We determine the strain along [001] under uniaxial stress at which the mean nearest-neighbour distance of Si3Ge4Sn (P-4m2) reaches 2.4421 Å to within 0.0005 Å, using PET-MAD-S 1.6 calculations in UPET 0.3.1. The settings considered here are limited to -1.6, -0.8, 0, +0.8 and +1.6 %.

An initial run at -1.6 % yields 2.4385 Å. The present value is too low. Because stretching a crystal usually moves its atoms apart, the appropriate next setting is -0.8 %, and this yields 2.4405 Å.

A linear estimate from the two latest runs gives approximately -0.16 %. Running at the nearest available setting, 0 %, yields 2.4424 Å. The target is reproduced within the tolerance, and the search terminates at this point.